The search is for a crystal among 14 crystals of three elements whose formation energy is −3.2290 eV/atom within 0.1000 eV/atom. Calculations with PBE in VASP are done for one candidate at a time. Earlier calculations provide mean nearest-neighbour distance for all candidates, as summarised below.

| candidate | mean nearest-neighbour distance (Å) |
|---|---|
| Al2GaP3 (Cc) | 2.383 |
| Mn6InSn (P-6m2) | 2.530 |
| KMgF3 (cubic perovskite) | 2.191 |
| Si3Pb3P8 (Pm) | 2.406 |
| Na2ZnS2 (P2_1/c) | 2.516 |
| ScAlN2 (R-3m) | 2.128 |
| LiAuS (Fddd) | 2.408 |
| ZrTiO4 (Cmmm) | 2.006 |
| In2TeS2 (C2) | 2.649 |
| NaLaO2 (I4_1/amd) | 2.442 |
| Mn2ZnTe3 (P-3m1) | 2.875 |
| TiTaSi2 (P-6m2) | 2.668 |
| Fe3Se2S (P3m1) | 2.291 |
| Cu6AgPt (P-6m2) | 2.609 |

The choice was guided by a trend seen in earlier results for crystals of three elements: a larger mean nearest-neighbour distance mostly comes with a higher formation energy. For Na2ZnS2, taken as the first candidate, −0.9882 eV/atom is obtained. To bring the result down, ScAlN2 was tried, having a smaller mean nearest-neighbour distance of 2.128 Å. It gives −1.4880 eV/atom. The value is too high. A candidate with a smaller mean nearest-neighbour distance, ZrTiO4 at 2.006 Å, was calculated next and yields −3.1900 eV/atom. With the target of −3.2290 eV/atom matched within tolerance, the search ends at this crystal after three runs.